We want the strain along [001] under uniaxial stress that brings the transverse strain of In2SiGeO7 (Cm) to −0.292 %, with a tolerance of 0.060 %. To find it, we run calculations with PBEsol in VASP 6.6.1 at several settings. The available settings are limited to -1.6, -0.8, +0.8 and +1.6 %.

The first run, at −0.8 %, gives 0.282 %.

The current value is too high, and a crystal that is stretched in one direction usually shrinks across it. Both together point to +0.8 % as the next setting. Running it gives −0.278 %. This meets the target of −0.292 % within the tolerance, which took two runs in all.